### Tuning the volume per atom of V2O5 (Pmmn) by biaxial strain in the (100) plane

At what biaxial strain in the (100) plane does V2O5 (Pmmn) have a volume per atom of 13.350 Å³, within 0.020 Å³? Calculations with PBE in SIESTA answer this. Calculations are available only at the following settings: -0.5, 0, +0.5 and +1 %.

A first calculation at 0 % returns 13.308 Å³.

Given that stretching a crystal usually gives it more volume, and that the present result is too low, the search continues with +0.5 %. The value there is 13.399 Å³. The search ends without a match. The target of 13.350 Å³ falls between the results for 0 % and +0.5 %, two neighbouring settings, and neither is within the tolerance. 0 % is closer, with 13.308 Å³, and a straight line between the results meets the target at about +0.23 %.